Aim: find the share of O replaced by S at which MgO (rock salt) has a lattice parameter a of 4.574 Å, within 0.050 Å. Method: PBE+D3(BJ), run in CP2K 2026.2. Calculations are limited to 0, 25, 50 and 100 %.

A first run is made at 50 %. It gives 4.806 Å. Too high. The direction is not yet known, so a second run is made at 0 %. It gives 4.240 Å. The last two runs, joined by a straight line, point to about 30 %. The run is made at 25 %, the nearest setting, and gives 4.553 Å. The result is within the tolerance. The search is complete after three runs.